Aim: find the biaxial strain in the (110) plane at which GaInSb2 (P-4m2) has a mean nearest-neighbour distance of 2.727 Å, within 0.002 Å. Method: PBE+D3, run in CP2K 2026.2. Runs are possible only at -4.5, -3, -1.5 and 0 %.

A first run is made at -3 %. It gives 2.713 Å.

The value so far is too low. Since stretching a crystal usually moves its atoms apart, the next setting is -1.5 %, on the side this points to. It gives 2.726 Å. This is close enough, and the search ends.